# HfTiN2Cl2 (P2_1/m): finding the share of Cl replaced by Br that gives the wanted formation energy

Here we look for a share of Cl replaced by Br that brings the formation energy of HfTiN2Cl2 (P2_1/m) to -1.9967 eV/atom. The tolerance is 0.0080 eV/atom. The runs use optB88-vdW in CP2K. Only a fixed set of settings can be run: 0, 25, 50, 75 and 100 %.

We start at 50 %. The result is -1.9486 eV/atom. Too high. We do not yet know which way the setting should move. A second run at 75 % gives -1.9214 eV/atom. A straight line through the last two points meets the target at roughly 6 %. So we try 0 % next. The result is -2.0159 eV/atom. Using a straight line through the last two runs, we expect the target near 15 %. The closest setting is 25 %, and it gives -1.9759 eV/atom. So no setting hits the target. The target, -1.9967 eV/atom, falls between the results for 0 % and 25 %, two neighbouring settings, but both miss by more than the tolerance. The best we have is 0 %, which gives -2.0159 eV/atom. A straight line between the two results would reach the target near 12 %.